To identify which of 9 crystals of four elements reaches a maximum zone-centre phonon frequency without LO shift of 832.6 cm⁻¹ within 30.0 cm⁻¹, the maximum zone-centre phonon frequency without LO shift is calculated candidate by candidate with r2SCAN+rVV10 as implemented in the unnamed code.

The following table lists the candidates together with their mean nearest-neighbour distance, taken from earlier calculations.

| candidate | structure | mean nearest-neighbour distance (Å) |
|---|---|---|
| Sr2HfPbO6 | Fm-3m | 2.229 |
| ZrTiGe2O6 | I4mm | 1.945 |
| GaIn2Sb2As | P3m1 | 2.648 |
| Ca2TaInO6 | P4/mmm | 2.115 |
| La2SnPbO6 | R-3 | 2.170 |
| CrMoSO5 | Pm | 1.713 |
| AlGaPN | P3m1 | 2.031 |
| Cs2TiBr3Cl3 | R3m | 2.701 |
| Mg2TaAlO6 | Fm-3m | 2.013 |

For crystals of four elements, it is known from earlier results that the maximum zone-centre phonon frequency without LO shift is mostly lower where the mean nearest-neighbour distance is larger. This relation served as a guide in the search.

1. A value of 986.2 cm⁻¹ is found for the first candidate, Mg2TaAlO6.
2. The value is too high, and Sr2HfPbO6, having a larger mean nearest-neighbour distance of 2.229 Å, is therefore examined. It gives 829.6 cm⁻¹.

The target of 832.6 cm⁻¹ is reached within the tolerance, and the search was completed after two runs with this crystal.